# Screening crystals that contain cobalt for a target formation energy

Which of 11 crystals that contain cobalt has a formation energy of -0.1588 eV/atom, to within 0.0200 eV/atom? We calculate the formation energy with r2SCAN+rVV10 in the unnamed plane-wave code, one candidate at a time. Before any calculation, we already know the mean atomic mass of each candidate, as listed below.

| candidate | structure | mean atomic mass (u) |
|---|---|---|
| Nb6CoRh | P-4m2 | 90 |
| AlGa4Co5 | P4/mmm | 60 |
| Co3Mo3Si2Ge2 | Pm | 67 |
| CoSnF6 | Fm-3m | 36 |
| Al3Co2Ag | P4/mmm | 51 |
| Ti2CoNi2Si4 | P3m1 | 43 |
| CoNi3Si4 | Pm | 43 |
| CoNiPtSi3 | R3m | 66 |
| Al4CoIr2 | R-3m | 79 |
| CdCoSe2 | P-4m2 | 82 |
| Co2Pd3Si10 | I4/mmm | 48 |

A useful guide comes from earlier results for crystals that contain cobalt. Those with a higher mean atomic mass mostly have a higher formation energy, so we pick candidates with this in mind.

Starting with CdCoSe2, we obtain -0.2433 eV/atom. We fall short of the target, so the next candidate is Nb6CoRh, with a higher mean atomic mass of 90 u. Its result is -0.1627 eV/atom. This crystal meets the requirement, which completes the search.